Target: a maximum atomic spin moment of 0.58 μB for ScTaCo2 (P4/mmm), within 0.01 μB. To get there, the thickness of a film with (110) faces is changed and each run is calculated in VASP 6.6.1 with PBE. The available settings are 6.5, 8.7, 10.9 and 13.1 Å, and no others can be run.

First run at 13.1 Å: 0.86 μB. With the first run at the end of the range and the result too high, the search can only go one way. 8.7 Å comes next and gives 0.73 μB. The step helped but fell short. Next is 6.5 Å, with 0.57 μB. This meets the target of 0.58 μB. Search ends.